The target was a static permittivity of 63 for ScGaN2 (R-3m), within 1, reached by varying the biaxial strain in the (10-10) plane. The calculations used PBE in VASP 6.6.1. Runs were possible only at -0.5, 0, +0.5 and +1 %.

The search started at −0.5 %, which gave 52.

An initial value below the target, obtained at the limit of the range, left settings on only one side to try. Next was +0.5 %: 56.

The last step went the right way but not far enough, so the next run was at +1 %. It gave 63.

This was close enough to 63 to end the search. In total it took three runs.